**Finding a chosen effective hole mass among crystals that contain sulfur**

Which of 9 crystals that contain sulfur has an effective hole mass of 2.28 mₑ, within 0.08 mₑ? The effective hole mass is calculated for one candidate at a time. The calculations use rVV10 in the unnamed plane-wave code.

For each candidate, the band gap has already been calculated. The values are collected below.

| candidate | structure | band gap (eV) |
|---|---|---|
| Mo4Te3S5 | Cm | 0.54 |
| Ga3InS4 | P3m1 | 0.79 |
| ScGe2SbS5 | P3m1 | 0.83 |
| SeC2S2N2 | Pnma | 1.82 |
| TiSn3Se3S5 | P3m1 | 0.30 |
| PtS2 | CdI2 type | 0.32 |
| Hg3BiSbS2Cl8 | Cm | 2.66 |
| Pd2SiGeS6 | Cm | 1.04 |
| ScGeSbS4 | R3m | 0.37 |

The choice is guided by earlier results. In crystals that contain sulfur, the band gap and the effective hole mass mostly rise together. A larger band gap points to a larger effective hole mass.

The first calculation is for Mo4Te3S5. It gives an effective hole mass of 1.14 mₑ. That is too low. So the next crystal should have a larger band gap. The choice is SeC2S2N2, with a band gap of 1.82 eV. It gives 2.27 mₑ. The value lies within the tolerance. The crystal we wanted has been found.